Exercise: screening crystals of three elements for a target bulk modulus

Problem: which of 11 crystals of three elements has a bulk modulus of 50.5 GPa, within 1.0 GPa? We calculate the bulk modulus one candidate at a time, with Stillinger-Weber in LAMMPS. For each candidate, the volume per atom is known from earlier work. We list them here.

```
candidate         volume per atom (Å³)
Zn8TeSe7 (R3m)                  23.593
Cd4TeSe3 (Pmm2)                 29.159
Cd4Se3S (P3m1)                  26.949
Zn3Hg2S5 (R3m)                  21.818
Zn3CdS4 (P3m1)                  20.962
Cd2SeS (Cm)                     26.230
Cd6SeS5 (P-4m2)                 25.295
ZnHg2Se3 (I-4m2)                26.225
Cd6Se5S (P3m1)                  27.191
Cd4Te3Se (Amm2)                 32.330
CdHgS2 (Cm)                     24.983
```

Among crystals of three elements, a larger volume per atom mostly goes with a lower bulk modulus. This is known from earlier results. It helps us choose the next candidate.

Step 1: calculate Cd2SeS. The result is 57.2 GPa.

This is too high. So we choose a crystal with a larger volume per atom: Cd6Se5S, with 27.191 Å³. It gives 54.8 GPa.

A straight line through the last two results puts the target at a volume per atom of about 28.913 Å³. Of the remaining crystals, Cd4TeSe3 comes nearest, with 29.159 Å³. It gives 50.2 GPa.

The value matches the target within the tolerance. This crystal is the one sought, found after three runs.